Among 11 crystals of space group Cm, we search for a shear modulus of 129.64 GPa, with a tolerance of 4.00 GPa. The shear modulus is calculated for one candidate after another, with PET-OMat-S in UPET 0.3.1. For each candidate, the mean nearest-neighbour distance is already known from earlier calculations. The table shows these values.

```
candidate,mean nearest-neighbour distance (Å)
AlGaIn2Sb4,2.74
Mn2TeS,2.52
Li4SiGeTe6,2.62
Si14GeSn,2.38
Al6SbAs4P,2.46
Ta2AlCo8Ir,2.53
ZnInAgTe3,2.72
HfNbAs4,2.68
Al6PN5,1.94
Y2Sc2InN5,2.29
ZrTi2Nb2N5,2.13
```

Among crystals of space group Cm, a larger mean nearest-neighbour distance mostly goes with a lower shear modulus. This is known from earlier results. It guided my choice.

The first candidate is AlGaIn2Sb4. Its shear modulus comes out as 21.87 GPa. The value is too low, so the next crystal needs a smaller mean nearest-neighbour distance. We try ZrTi2Nb2N5 (2.13 Å) and get 127.45 GPa. This is within the tolerance of the target. So this is the crystal we were looking for.